Which of these 10 crystals that contain aluminium has a band gap of 2.58 eV, within 0.10 eV? We find out by calculating one candidate after another with PBE in SIESTA. The crystal structures were relaxed beforehand with PBEsol, a different method from the one used here. Known beforehand, the mean atomic mass of the candidates:

```
candidate       structure  mean atomic mass (u)
TaAlGe2O6           Fm-3m                 44.92
La2YAlO6           P4/mmm                 48.97
Sc9AlIn2N12          C2/m                 34.55
Al3Ga4InSb6As2         Pm                 84.69
LaYAl2O6            I-42m                 37.78
MnAlCd2           Heusler                 76.69
NbAlO4               P2_1                 30.65
V2AlC            P6_3/mmc                 35.22
GaAlN2                R3m                 31.18
TiAlCoCu             P4mm                 49.33
```

The choice is guided by earlier results for crystals that contain aluminium, in which a higher mean atomic mass mostly meant a smaller band gap. Sc9AlIn2N12 first. Its band gap is 0.63 eV. The value falls short. A lower mean atomic mass should help, so NbAlO4, at 30.65 u. It gives 2.51 eV. That matches the target of 2.58 eV, so this crystal is the one, found after two runs.